Target minimum direct gap for PbTiO3 (I4/mcm): a scan over pressure

This search looks for the pressure that brings the minimum direct gap of PbTiO3 (I4/mcm) to 1.657 eV. A deviation of up to 0.008 eV is accepted. All runs use BLYP in SIESTA. The crystal structures were relaxed beforehand with PBE. Calculations could be carried out at 0, 4, 8, 12 and 16 GPa and at no other settings.

Run one is at 0 GPa, with a result of 1.694 eV. Since the first setting lies at one end of the range, a result that is too high leaves only one side open. The search moves to 4 GPa. This run gives 1.658 eV. The result falls within the tolerance. In total, the search took two runs.